## Identifying a crystal with a target band gap among crystals that contain selenium

Which of 15 crystals that contain selenium has a band gap of 1.728 eV, within 0.070 eV? We calculated the band gap with PBE+D3(BJ) in VASP, one candidate at a time. The crystal structures had previously been relaxed with r2SCAN.

The following table gives the known mean atomic mass of each candidate.

```
candidate          mean atomic mass (u)
Rb5NaSe3 (P-62m)                     76
Ge4Se7S (C2)                         73
HgCdSe2 (P4/mmm)                    118
Be4Se3S5 (P1)                        36
ZnHgSe2 (P3m1)                      106
Cd3TeSe2 (P6_3mc)                   104
KGaSe2 (I-42d)                       67
Cs5NaSe3 (P-62m)                    103
HgCdSe2 (R3m)                       118
K5NaSe3 (P-62m)                      51
Ba4Se3S5 (P1)                        79
MgZnSe2 (P3m1)                       62
In2Se3 (R-3c)                        93
Sr2SeS (P4/mmm)                      72
Ga2HgSe4 (I-4)                       94
```

Earlier results for crystals that contain selenium show that those with a higher mean atomic mass mostly have a smaller band gap. This trend was used to guide the choice among the candidates. We began with Sr2SeS, for which the band gap is 2.326 eV. The value lies above the target. The next candidate, In2Se3, has a higher mean atomic mass of 93 u and gives 0.000 eV. Fitting a straight line to the last two points, the target corresponds to a mean atomic mass near 77 u. Rb5NaSe3, at 76 u, is the nearest candidate left and yields 1.094 eV. The value lies below the target. The next candidate, Ge4Se7S, has a lower mean atomic mass of 73 u and gives 1.745 eV. This crystal thus satisfies the target of 1.728 eV within the tolerance and is the one sought.